# Screening crystals that contain rhenium for a target minimum direct gap

There are 11 crystals that contain rhenium. We need one with a minimum direct gap of 1.501 eV within 0.030 eV. Each candidate is run separately with PBE+D3(BJ) in VASP 6.6.1.

Earlier runs already give the formation energy for all candidates. See the table.

```
candidate    structure  formation energy (eV/atom)
TaReMo2S8         Imm2                     -1.0068
TaReS4              Pm                     -1.0088
Re3Te2Se2Br        P-1                     -0.2968
VReTeS3         Pmn2_1                     -0.7211
TaReMo2S8         Pmm2                     -1.0067
NbReMo2S8         Imm2                     -1.0098
NbReSe2S2           Cm                     -0.8409
Ta2Re2Se3S5         Pm                     -0.8662
NbReWS6             Cm                     -0.9780
MnReS4             P-1                     -0.6620
Re3Se4Cl           P-1                     -0.4498
```

Earlier results for crystals that contain rhenium show that a higher formation energy mostly goes with a smaller minimum direct gap. This guides the choice.

The first run is on TaReMo2S8 (Pmm2). It gives 1.399 eV. Too low, so we look for a lower formation energy. NbReMo2S8 has -1.0098 eV/atom. It gives 1.494 eV. The target was 1.501 eV. This crystal meets it, so the search stops.